Which of 10 crystals that contain aluminium has a formation energy of -0.54 eV/atom, within 0.10 eV/atom? Candidates were calculated one at a time with PBEsol in VASP.

For each candidate the mean nearest-neighbour distance was known from earlier calculations, as listed in the following table.

| candidate | structure | mean nearest-neighbour distance (Å) |
|---|---|---|
| Al3PtRu2 | Cmmm | 2.5645 |
| NbAlO4 | C2/m | 1.8609 |
| TiAlC2 | R-3m | 2.1363 |
| Ti3AlN4 | Pm-3m | 2.0906 |
| Sc2Al2InN5 | I4/mmm | 2.0339 |
| ScAlSi2O7 | C2 | 1.6980 |
| Al4SbPN2 | Pmm2 | 2.1371 |
| AlTlAsP | Pmm2 | 2.4661 |
| BaHfAl2O6 | I-42m | 2.0157 |
| AlGaIn2O4 | P312 | 2.0237 |

Earlier results for crystals that contain aluminium showed that those with a larger mean nearest-neighbour distance mostly had a higher formation energy. This guided the choice of candidates.

The search began with Sc2Al2InN5, which gave -1.25 eV/atom.

The result was too low. Next came Al4SbPN2, with a larger mean nearest-neighbour distance of 2.1371 Å, which gave -0.55 eV/atom.

That result was within the tolerance, and the search among the crystals ended with this one.